### Target mean nearest-neighbour distance for AlCo (C2/m): search over thickness of a film with (001) faces

For AlCo (C2/m), we look for the thickness of a film with (001) faces at which the mean nearest-neighbour distance equals 2.4215 Å to within 0.0010 Å. Each run uses PBEsol in the unnamed code. We can run the calculation at 3.9, 7.8, 11.6 and 15.5 Å, but not at any other setting.

We start at 11.6 Å and obtain 2.4445 Å.

This is too high, and one run does not show which way to go. A second run at 15.5 Å gives 2.4449 Å.

Since the last step moved away from the target, we try 7.8 Å on the other side. The result is 2.4394 Å.

Since the last step fell short, we go on to 3.9 Å, which returns 2.4215 Å.

That meets the target of 2.4215 Å within the tolerance. The search ends after four runs.

The table below lists all runs described above, in the order in which they were made.

| thickness (Å) | mean nearest-neighbour distance (Å) |
|---|---|
| 11.6 | 2.4445 |
| 15.5 | 2.4449 |
| 7.8 | 2.4394 |
| 3.9 | 2.4215 |